**Search for the share of Te replaced by Se that gives Ag2HgSiTe3O (Cm) a target mean nearest-neighbour distance**

At which share of Te replaced by Se does Ag2HgSiTe3O (Cm) have a mean nearest-neighbour distance of 2.2887 Å? A deviation of up to 0.0060 Å is accepted. The search uses HSE06 calculations run in VASP 6.6.1. Runs are possible only at the following settings: 0, 33.3, 66.7 and 100 %.

The search starts at 33.3 %. The result is 2.2453 Å. The result lies below the target. The direction of change is not yet known. A second run follows at 66.7 %. It gives 2.2099 Å. The target lies the other way. The run at 0 % gives 2.2915 Å. This lies within the tolerance. The search ends after three runs.